Calculations with PBE, performed in FLEUR, were used to establish at which biaxial strain in its plane the minimum direct gap of MoTeSe (single layer) came to 1.32 eV within a tolerance of 0.01 eV. The atomic positions and cell shapes were taken from an earlier relaxation with PBEsol. The calculations were restricted to 0, +1, +2 and +3 %, and no other settings were available.

The first run, at 0 %, gave 1.41 eV. Because the opening run sat at an extreme of the range and its result exceeded the target, the search continued from the one side left open. Setting +2 % was tried next and yielded 1.22 eV. From a linear estimate based on the last two runs, the target was expected at about +0.9 %. The next run, at +1 %, gave 1.31 eV. The run at +1 % gave 1.31 eV, which met the target of 1.32 eV, so the search concluded after three runs.